**Which of the crystals that contain fluorine has the band gap I was after**

Here the goal is a band gap of 4.52 eV, to within 0.30 eV, among 9 crystals that contain fluorine. I did the calculations one by one with PBEsol in VASP. From earlier calculations I already had the volume per atom of each candidate:

```
candidate                 volume per atom (Å³)
HgF2 (fluorite)                           14.2
LaF2 (P1)                                 19.0
MgF2 (rutile)                             10.9
LuAsF6 (R-3)                              10.9
KMgF3 (cubic perovskite)                  12.6
MgGaF5 (Pm)                               13.3
TlAsF4 (P4/mmm)                           14.8
AgPbSeF (P4/nmm)                          19.5
KMgF3 (R-3m)                              12.7
```

Earlier results for crystals that contain fluorine suggest that the band gap is mostly smaller when the volume per atom is larger. That guided my choice.

1. I started with TlAsF4, which gives 2.53 eV.
2. That is too low. The next candidate has a smaller volume per atom. It is KMgF3 (cubic perovskite), at 12.6 Å³, and it gives 7.16 eV.
3. Fitting a straight line to the last two results, the target should be at a volume per atom of roughly 13.9 Å³. The closest remaining candidate is HgF2 (14.2 Å³), which gives 0.76 eV.
4. The straight line through the last two points hits the target around a volume per atom of 13.3 Å³. MgGaF5 is closest among the rest, with 13.3 Å³, and gives 4.42 eV.

This crystal is the one I was searching for.